Matching a given maximum zone-centre phonon frequency without LO shift among crystals of space group P-3m1

Calculations with PBEsol in VASP 6.6.1 are used to identify, among 16 crystals of space group P-3m1, a crystal with a maximum zone-centre phonon frequency without LO shift of 286 cm⁻¹, within 20 cm⁻¹. Candidates are taken one at a time.

The candidates and their known mean atomic mass are listed below.

| candidate | mean atomic mass (u) |
|---|---|
| BaSr2Ti3O9 | 40.0 |
| K2GeF6 | 29.4 |
| In3Ir2 | 145.8 |
| InCu2Ag | 87.4 |
| CaZn2Sb2 | 82.9 |
| ScInAg2O4 | 54.9 |
| Fe2Pd | 72.7 |
| YGaN2 | 46.7 |
| Cd3Te2Se | 111.9 |
| Li2ZrN2 | 26.6 |
| SiC2 | 17.4 |
| NiPdBi2 | 145.8 |
| Sr2CaTe3 | 99.7 |
| Al3NiCu | 40.6 |
| Lu2YF9 | 50.8 |
| YAl2Si2 | 39.8 |

In selecting candidates, use was made of the observation that crystals of space group P-3m1 with a higher mean atomic mass mostly have a lower maximum zone-centre phonon frequency without LO shift, according to earlier results. Starting with NiPdBi2, the calculated value is 204 cm⁻¹. The result lies below the target, so Cd3Te2Se, whose mean atomic mass is lower at 111.9 u, is calculated next. It yields 136 cm⁻¹. The calculation for Cd3Te2Se moved the result away from the target, in contradiction to the rule of thumb. The mean atomic mass alone does not decide the outcome, and further candidates are calculated. Since the result is too low, InCu2Ag is chosen next for its lower mean atomic mass of 87.4 u. Its calculated value is 214 cm⁻¹. A straight line through the last two results puts the target at a mean atomic mass of about 64.8 u. Of the remaining candidates, Fe2Pd comes nearest, with 72.7 u, and gives 293 cm⁻¹. Its value lies within the tolerance, and it is thus the crystal sought.